## Locating a crystal with a set Debye temperature among crystals that contain lead

Which of 13 crystals that contain lead has a Debye temperature of 290.26 K, within 4.00 K? The Debye temperature is calculated with LDA in SIESTA 5.4.2, one candidate at a time. The mean nearest-neighbour distance of each candidate, known from earlier calculations, is listed below.

| candidate | structure | mean nearest-neighbour distance (Å) |
|---|---|---|
| Mg2Pb | antifluorite | 2.9386 |
| Pb3Te2Se | P-3m1 | 3.1313 |
| CdPbSe2 | R-3m | 2.8650 |
| LiAgPbN2 | P-4m2 | 2.2566 |
| Ti3Pb2S2 | R-3m | 2.5194 |
| SrMo2PbO8 | I-4 | 1.9059 |
| CaPbSe2 | R-3m | 2.9517 |
| Li2CuPb | F-43m | 2.7249 |
| Li2InPb | Heusler | 2.9304 |
| Au2Pb | cubic Laves | 2.9485 |
| Pb4Te3Se | Pm-3m | 3.1662 |
| PbO | rock salt | 2.5751 |
| PbTe | rock salt | 3.2036 |

Earlier results for crystals that contain lead show that a larger mean nearest-neighbour distance mostly goes with a lower Debye temperature. This guides the choice of candidates.

Au2Pb is calculated first and gives 172.18 K. The value falls short of the target, so the next candidate has a smaller mean nearest-neighbour distance. SrMo2PbO8, at 1.9059 Å, gives 318.30 K. The last two results, joined by a straight line, suggest a mean nearest-neighbour distance of about 2.1060 Å. The nearest candidate still available is LiAgPbN2 at 2.2566 Å. It gives 287.75 K. This is within the tolerance, and the search stops at this crystal after three runs.